The aim was to find which of 15 crystals that contain sulfur had an effective electron mass of 0.375 mₑ, within 0.020 mₑ. The effective electron mass was calculated for one candidate at a time with PBE+U in VASP. All crystal structures came from an earlier relaxation with PBEsol. The table below lists the band gap of the candidates, taken from earlier calculations.

```
candidate    structure  band gap (eV)
HgPbSeS           P3m1           0.35
Zn3CdSO3            Pm           0.70
ZnBe3Se2S2         R3m           1.84
Zn3CdS2O2         Amm2           1.39
ZnS             P6_3mc           2.58
CdS             P6_3mc           1.19
Li12Ga4SO11       Amm2           1.84
CdZnS2            P3m1           1.49
Mg2SeSO8          Amm2           3.64
W3MoS12             P4           0.90
Zn3CdS3O          Amm2           0.62
MgS             P6_3mc           3.49
Cd2SeSO8          Amm2           2.32
MgPbSeS           P3m1           1.07
Zn4TeSe2S           Cm           1.19
```

Candidates were chosen using a trend seen in earlier results for crystals that contain sulfur, where a larger band gap mostly came with a larger effective electron mass.

First, HgPbSeS was calculated, giving 0.106 mₑ. Being too low, this pointed to a crystal with a larger band gap. The choice was ZnBe3Se2S2, with 1.84 eV, and it gave 0.383 mₑ. The value was within the tolerance, so this crystal was taken as the result of the search.